Which of 10 films that contain aluminium has an electron affinity of 3.864 eV, within 0.030 eV? To find out, the electron affinity was calculated for one candidate after another with PBE+D3(BJ) in SIESTA. Prior to the calculations reported here, each structure was relaxed with PBE. The band gap of each candidate is already known from earlier calculations and is listed in the table below.

| candidate | crystal structure | film | band gap (eV) |
|---|---|---|---|
| Al4InAs2P3(11-20) | R3m | 8.0 Å | 1.3 |
| AlGaPN(11-20) | R3m | 3.5 Å | 2.5 |
| Al3BP4(010) | Cm | 9.3 Å | 1.5 |
| AlGa2B2P5(11-20) | R3m | 7.2 Å | 1.0 |
| Al3Ga2As5(100) | I-4m2 | 6.1 Å | 0.4 |
| AlGaCu2O4(11-20) | P-3m1 | 7.4 Å | 1.0 |
| AlGa2As2P(11-20) | P3m1 | 4.0 Å | 1.9 |
| AlGa2Sb2As(010) | Imm2 | 4.3 Å | 1.2 |
| InAlN2(100) | Pna2_1 | 5.8 Å | 1.3 |
| Ga3AlAs4(010) | Cm | 8.2 Å | 1.2 |

Among films that contain aluminium, previous results show that the electron affinity is mostly smaller where the band gap is larger, so the choice was guided by the band gap.

1. For the first candidate, AlGaPN(11-20), the electron affinity is 3.219 eV.
2. As this is too low, a crystal with a smaller band gap was needed, and Al3BP4(010), at 1.5 eV, gives 3.874 eV.

This lies close enough to the target of 3.864 eV, so the search ended with this crystal after two runs.